The question here is which of 15 crystals that contain oxygen has a density of 5.1 g/cm³, within 0.2 g/cm³. The density is calculated one candidate at a time with PBE in ABINIT. The following table lists the candidates together with their known mean atomic mass.

\begin{tabular}{lrr}
\hline
candidate & structure & mean atomic mass (u) \\
\hline
HfTi2SnO8 & P3m1 & 43.4 \\
SrTiAl2O6 & I-42m & 28.5 \\
CaV2O6 & Fm-3m & 26.4 \\
BaZrO3 & cubic perovskite & 55.3 \\
BaTiO3 & R3m & 46.6 \\
ZrHfO4 & I-4m2 & 55.6 \\
SiO2 & C222\_1 & 20.0 \\
Li2ZrAlBO6 & R3m & 21.7 \\
AlInO3 & R32 & 38.0 \\
HfTiO4 & Pnc2 & 48.4 \\
Mg2GeSnO6 & R3 & 33.6 \\
HfTiPb2O6 & R3m & 73.7 \\
Li2TaSbO6 & R-3 & 41.3 \\
ZrO2 & P4\_2/nmc & 41.1 \\
HfSi2SnO8 & I-4m2 & 40.1 \\
\hline
\end{tabular}

Earlier results for crystals that contain oxygen show that those with a higher mean atomic mass mostly have a higher density. This guides the choice of the next candidate. The search begins with Li2TaSbO6. Its calculated density is 6.4 g/cm³. To bring the value down, we go to a lower mean atomic mass. The candidate Mg2GeSnO6, at 33.6 u, gives 5.2 g/cm³. Since this is within the tolerance of the target, no further crystals need to be examined.